Search over pressure for a set lattice parameter a in Cs2AgSbCl6 (Fm-3m)

PBEsol calculations in VASP are used to find the pressure that gives Cs2AgSbCl6 (Fm-3m) a lattice parameter a of 10.10 Å. A result within 0.02 Å counts as a match. The choice of setting is limited to 0, 2, 4 and 6 GPa.

Starting at 0 GPa gives a value of 10.57 Å. So far the result is too high. Since pressure usually shortens the lattice parameters, the search moves to 4 GPa. The value there is 10.23 Å. By a straight line through the last two results, the target lies at about 5.5 GPa. 6 GPa is the nearest setting that can be used. It gives 10.11 Å. The result meets the target within the tolerance. No further runs are needed.